The aim is to find the strain along [100] under uniaxial stress at which the mean nearest-neighbour distance of CrFeSi2 (P2_1) reaches 2.2781 Å, within 0.0006 Å. This is determined with PBEsol calculations in VASP. Runs are available at -1.5, 0, +1.5 and +3 % and at no intermediate or further settings.

The first calculation is done at 0 % and gives 2.2737 Å. It is known that stretching a crystal usually moves its atoms apart. With the current value too low, this points to +3 % as the next setting. The run gave 2.2820 Å. A straight line through the last two runs reaches the target at about +1.6 %. The nearest available setting is +1.5 %, which gives 2.2779 Å. Since this is close enough to 2.2781 Å, the search is complete.

The runs described above are listed in the following table in order of execution.

```
strain (%)  mean nearest-neighbour distance (Å)
0                                        2.2737
3                                        2.2820
1.5                                      2.2779
```